Target volume per atom for TaMoTe2S2 (P3m1): search over biaxial strain in the (0001) plane

For TaMoTe2S2 (P3m1), the biaxial strain in the (0001) plane giving a volume per atom of 21.94 Å³ within 0.04 Å³ is located by calculations with PBE+D3(BJ) in GPAW. Runs can be performed at 0, +0.8, +1.6 and +2.4 %, and at no other setting.

Run 1 is made at +1.6 % and gives 21.68 Å³. It is known that stretching a crystal usually gives it more volume. As the value was too low, the search moved to +2.4 %, and the result was 21.97 Å³. The deviation from the target is within the tolerance. The search therefore ends. An interpolation between runs places exactly 21.94 Å³ at about +2.317 %.